**Selecting from crystals of three elements by band gap**

The search covers 11 crystals of three elements, and ends when a candidate with a band gap of 2.393 eV, within 0.070 eV, is found. Each PBE+D4 calculation is done in CP2K. These calculations start from structures that had already been relaxed with PBEsol. The mean atomic mass of each candidate is already known and is listed below.

| candidate | structure | mean atomic mass (u) |
|---|---|---|
| CdZnS2 | P3m1 | 60 |
| CsCuCl3 | C222_1 | 61 |
| GaInAs2 | P3m1 | 84 |
| AlIn5N6 | Cm | 57 |
| AlGa2P3 | I-4m2 | 43 |
| CuAg2Sb | Pmn2_1 | 100 |
| In5Sb2As3 | I-4m2 | 104 |
| Ga3Bi2As | Imm2 | 117 |
| MgZn3S4 | Pmn2_1 | 44 |
| RbLiSe2 | P6_3/mmc | 63 |
| In2SbAs | R3m | 107 |

For crystals of three elements, previous results suggest that the band gap is mostly smaller when the mean atomic mass is higher, and the candidates are chosen with this in mind.

The search starts with In5Sb2As3, which gives 0.000 eV. The value is below the target. The next candidate has a lower mean atomic mass: MgZn3S4, at 44 u, which gives 2.419 eV. With this result the crystal sought has been found, and the search ends.